Finding the pressure at which Sc (hcp) reaches a target lattice parameter c

Using PBEsol in Quantum ESPRESSO 7.5, we searched for the pressure at which the lattice parameter c of Sc (hcp) equalled 5.044 Å within 0.010 Å. Runs could be carried out only at 0, 2, 4 and 6 GPa, so the search was restricted to these settings.

Starting at 0 GPa, we found 5.078 Å. At this stage the value was too high. It is known that pressure usually shortens the lattice parameters. The search therefore continued with 2 GPa, and the result was 5.018 Å. The runs for 0 GPa and 2 GPa, neighbours among the available settings, lay on either side of 5.044 Å. Both were outside the tolerance, so no setting was found. The nearer result was 5.018 Å for 2 GPa. Along a straight line between the two results, the target would have been reached at about 1.1 GPa.